We look among 9 crystals of three elements for one whose Debye temperature is 186.0 K, to within 20.0 K. Each candidate is calculated separately with MACE-MPA-0 in MACE 0.3.16. From earlier calculations, the mean nearest-neighbour distance of each candidate is already known:

```
candidate  structure  mean nearest-neighbour distance (Å)
Ga3In5Ni4      P-43m                               2.6066
Sc5FeSb3    P6_3/mcm                               2.7976
WMo3N4         P-6m2                               2.1594
HfCrN2         P-3m1                               2.1829
HfRu2Sn      Heusler                               2.7743
Nb3V3S8           Pm                               2.4033
Zr2V3Ni         R-3m                               2.6900
InCuAg2         P3m1                               2.7772
NbMo2N3        P-3m1                               2.1888
```

In earlier results for crystals of three elements, mean nearest-neighbour distance and Debye temperature mostly move in opposite directions: a larger mean nearest-neighbour distance, a lower Debye temperature. That tells us where to look.

WMo3N4 first. Its Debye temperature is 675.0 K. Too high, so we go to a larger mean nearest-neighbour distance: InCuAg2 (2.7772 Å), which gives 187.0 K. This crystal meets the condition, and the search ends here.